For AlPbS2F (P4/mmm), the shear strain between [001] and [100] that gives a minimum direct gap of 0.74 eV, within 0.01 eV, is sought here with PBEsol in VASP. Calculations can be carried out only at the following settings: 0, +2.25, +4.5 and +6.75 %.

A first run at +4.5 % yields 0.68 eV. This is too low, and one run does not show which way to go, so a second run is made at 0 %. It gives 0.78 eV.

Next, a linear estimate through the last two runs gives about +1.8 %, so the run is made at +2.25 %, the nearest available. It gives 0.75 eV. This is within the tolerance of the target, and the search ends.